## Finding the number of layers that gives MoSeS (P-3m1) a chosen band gap

Which number of layers gives MoSeS (P-3m1) a band gap of 1.67 eV, within 0.06 eV? To find out, we calculate the band gap with LDA (VWN) in FLEUR at several settings. We did not relax the structures with the same method: that step had already been done with PBE+D3(BJ). The choice is restricted to 1, 2, 3 and 4 layers, since these are the only settings at which a run can be made.

Starting at 2 layers, we find 0.77 eV. This is too low, and a single run does not tell us which way to go. A second run at 4 layers gives 0.58 eV. The last step went the wrong way, so we turn to 1 layer, on the other side. This gives 1.68 eV. This is within the tolerance, and the search ends here after three runs.